## Ca2GeO4 (I4/mmm): pressure needed for a given mean nearest-neighbour distance

Goal: find the pressure at which the mean nearest-neighbour distance of Ca2GeO4 (I4/mmm) reaches 1.945 Å, within 0.003 Å. Calculated with PET-MAD-S 1.6 in UPET. Settings are limited to 0, 5, 10 and 15 GPa. Other values cannot be run.

Run 1, at 0 GPa, gives 1.984 Å.

5 GPa is next, because pressure usually brings the atoms closer together and the value so far is too high. It gives 1.964 Å.

A line through the last two points hits the target near 9.7 GPa. Closest option is 10 GPa. Got 1.946 Å.

The result is within the tolerance. The search is finished after three runs.